**Selecting a crystal by ionisation energy from among films that contain zirconium**

This workflow searches 11 films that contain zirconium for an ionisation energy of 6.6 eV, accepting results within 0.1 eV. Each candidate is calculated in turn with PBEsol in GPAW 26.7.0. These calculations start from structures that had already been relaxed with PBE. Earlier calculations give the following values of band gap for the candidates.

```
candidate         crystal structure                    film  band gap (eV)
Zr3Se2O4(100)                     –  7 Å, Se at the surface            0.2
ZrTiO4(100)                   I-4m2                   7.8 Å            2.8
ZrGeO4(100)                   I-4m2                   7.7 Å            2.7
Zr3Ti3Se4O8(001)                  –  8 Å, Se at the surface            1.0
ZrHfTi2O8(100)                I-4m2                   3.4 Å            3.1
ZrO2(100)                         –   7 Å, O at the surface            3.4
Na4ZrCO6(100)                    C2                  14.0 Å            3.0
Zr2WO6(010)                       –   8 Å, W at the surface            1.3
Zr2SnO6(010)                      –  8 Å, Sn at the surface            1.6
ZrSiC2(010)                  Pmc2_1                   6.2 Å            0.2
ZrHfO4(010)                    Pmmn                   7.2 Å            3.5
```

In earlier results for films that contain zirconium, crystals whose band gap is larger mostly have an ionisation energy that is higher as well. This trend steers the search.

The calculation for ZrHfTi2O8(100), the first candidate, yields an ionisation energy of 7.0 eV. As the value exceeds the target, a crystal with a smaller band gap is chosen next. This is ZrGeO4(100), at 2.7 eV, and the result is 6.6 eV. As this falls within the tolerance, the search ends with this crystal after two runs.